# Screening of crystals of space group P2/m for a target shear modulus

The aim of this search is to identify, among 10 crystals of space group P2/m, one whose shear modulus equals 100 GPa to within 2 GPa. Each candidate was calculated individually with UPET at the PET-OMat-S level.

For reference, the values of formation energy obtained in earlier calculations are summarised below for all candidates.

| candidate | formation energy (eV/atom) |
|---|---|
| Al3Ni2Ag | -0.3483 |
| YScAl2N4 | -1.3972 |
| CrMoSb4 | 0.1616 |
| FeReS4 | -0.3570 |
| FeCoPd2 | 0.0322 |
| Mn2FeNi | 0.0455 |
| Co5Pt | -0.0052 |
| TiNb5Co8Ag2 | -0.0389 |
| Co4NiCu2Ir | 0.1297 |
| HfV7N8 | -1.1189 |

Previous results for crystals of space group P2/m show a general tendency for the shear modulus to be lower when the formation energy is higher, and candidates were chosen with this in mind. The first calculation, for Co4NiCu2Ir, yields a shear modulus of 84 GPa. Being below the target, this result points to a lower formation energy. TiNb5Co8Ag2, with -0.0389 eV/atom, was therefore calculated next and gives 52 GPa. For TiNb5Co8Ag2, the value departs from the target instead of approaching it. The formation energy alone therefore does not account for the trend. Since the result is too low, a candidate with a lower formation energy was selected, namely YScAl2N4 (-1.3972 eV/atom), which gives 111 GPa. Joining the last two points by a straight line suggests a formation energy of roughly -1.1440 eV/atom. We therefore calculated HfV7N8 (-1.1189 eV/atom), the closest of those left, obtaining 130 GPa. The result for HfV7N8 moved away from the target, contrary to the rule of thumb, so the formation energy is evidently not the only factor. As the result exceeds the target, we turned to FeReS4, whose formation energy is higher (-0.3570 eV/atom). The calculated value is 100 GPa. The search thus ends with this crystal, whose value agrees with the target of 100 GPa within the tolerance.